Worked example: searching crystals of space group R3m that contain selenium for a target minimum direct gap

Our goal is a crystal with a minimum direct gap of 1.1 eV, allowing 0.1 eV either way. There are 9 crystals of space group R3m that contain selenium to choose from, and each calculation, done with r2SCAN+rVV10 in VASP, covers one of them.

Here is the mean nearest-neighbour distance of each candidate, taken from earlier calculations.

| candidate | mean nearest-neighbour distance (Å) |
|---|---|
| Al2SeS | 2.377 |
| HfSeS | 2.599 |
| ScBiTeSe2 | 2.837 |
| ScAsTeSe2 | 2.729 |
| CdPbSeS | 2.824 |
| ScSbTeSe2 | 2.806 |
| GaSe | 2.446 |
| ScSbSe3 | 2.721 |
| SnSb2Te2Se2 | 2.907 |

For crystals of space group R3m that contain selenium, earlier results show the mean nearest-neighbour distance and the minimum direct gap mostly moving in opposite directions, so a larger mean nearest-neighbour distance suggests a smaller minimum direct gap. That guides our choice.

First up is ScSbTeSe2, with a result of 0.9 eV.

Being below the target, the result points to a smaller mean nearest-neighbour distance. For ScAsTeSe2 (mean nearest-neighbour distance 2.729 Å), the calculation gave 0.5 eV.

The result for ScAsTeSe2 moved away from the target, against the rule of thumb. So the mean nearest-neighbour distance is not all that counts here. Being below the target, the result points to a smaller mean nearest-neighbour distance. For HfSeS (mean nearest-neighbour distance 2.599 Å), the calculation gave 1.3 eV.

That's above the target. Next is ScSbSe3, whose mean nearest-neighbour distance is larger at 2.721 Å, and it gives 1.1 eV.

That matches the target of 1.1 eV, so the search ends with this crystal.